Finding the strain along [1-100] under uniaxial stress that gives WMoSeS3 (P3m1) a chosen density

We look for the strain along [1-100] under uniaxial stress at which WMoSeS3 (P3m1) has a density of 7.118 g/cm³, within 0.010 g/cm³, using PBE+D3(BJ) in VASP 6.6.1. The set of possible settings is limited to -3, -1.5, 0, +1.5 and +3 %.

We start at 0 % and obtain 7.020 g/cm³. So far the result is too low, and stretching a crystal usually lowers its density. That points to −1.5 % as the next setting. It gives 7.089 g/cm³. The step helped but did not go far enough. At −3 %, further along, the result is 7.159 g/cm³. Neither −3 % nor −1.5 % gives a result within the tolerance, although the target of 7.118 g/cm³ lies between them and no setting lies between the two. Of these, −1.5 % is closest, with 7.089 g/cm³. Drawing a straight line between the two results, the target would be reached at about −2.1 %.